Among 11 crystals that contain phosphorus, which one reaches a mean nearest-neighbour distance of 2.3467 Å within 0.0200 Å? r2SCAN calculations in VASP test one candidate at a time.

Known values of the mean atomic mass for all candidates:

| candidate | structure | mean atomic mass (u) |
|---|---|---|
| P3N5 | Imm2 | 20.37 |
| Ga3BP2N2 | P3m1 | 38.74 |
| Ag6AsPS6 | R3 | 67.53 |
| GaIn3P4 | Cm | 67.26 |
| CoP | rock salt | 44.95 |
| Ga4In2As5P | Cm | 76.18 |
| AlIn7P8 | P-42m | 67.41 |
| AlIn5As2P4 | Pmm2 | 72.90 |
| Cu3BiAs2P | P-6m2 | 82.92 |
| AlIn2Sb2P | I-4m2 | 88.52 |
| Ta3P2C | Amm2 | 102.80 |

Among crystals that contain phosphorus, a higher mean atomic mass has mostly gone with a larger mean nearest-neighbour distance in earlier results, and the search uses this as a guide.

First comes AlIn5As2P4. Its mean nearest-neighbour distance is 2.5053 Å.

The value is too high. With a lower mean atomic mass of 67.26 u, GaIn3P4 is next and gives 2.4583 Å.

The last two results, joined by a straight line, call for a mean atomic mass near 53.87 u. Among those left, CoP (44.95 u) is closest. It gives 2.3004 Å.

No untried candidate has a mean atomic mass between 44.95 u and 67.26 u, the range in which the results and the search rule place the wanted crystal. The search therefore stops without a find. Of the crystals computed, CoP came closest, at 2.3004 Å.